Sought: a crystal among 13 crystals of space group Imm2 that contain tellurium with a minimum optical phonon frequency of 32.84 cm⁻¹, to within 0.90 cm⁻¹. Calculations use Stillinger-Weber in LAMMPS, one candidate after another.

Earlier calculations supply the bulk modulus for all candidates, which are listed here.

\begin{tabular}{lr}
\hline
candidate & bulk modulus (GPa) \\
\hline
Cd5Te4Se & 44.44 \\
Zn7Te2Se2S3 & 83.93 \\
Zn5Hg2Te6Se & 52.96 \\
Zn4CdTe4S & 58.02 \\
Zn3Hg2Te4Se & 49.79 \\
Hg5TeSeS3 & 57.43 \\
Zn2CdHg2Te5 & 46.52 \\
Zn2HgTe3 & 48.25 \\
CdHg4Te5 & 42.37 \\
Hg3TeSeS & 51.17 \\
Zn5TeSe3S & 77.10 \\
Zn3TeSe2 & 74.61 \\
Cd4HgTe3Se2 & 46.44 \\
\hline
\end{tabular}

Among crystals of space group Imm2 that contain tellurium, a higher bulk modulus mostly goes with a higher minimum optical phonon frequency, according to earlier results. The choice of candidate follows this.

1. The search starts with Cd4HgTe3Se2, which gives 39.01 cm⁻¹.
2. Since the value is too high, CdHg4Te5 follows, with its lower bulk modulus of 42.37 GPa. The result is 33.14 cm⁻¹.

This crystal is the one that was looked for, so the search ends here.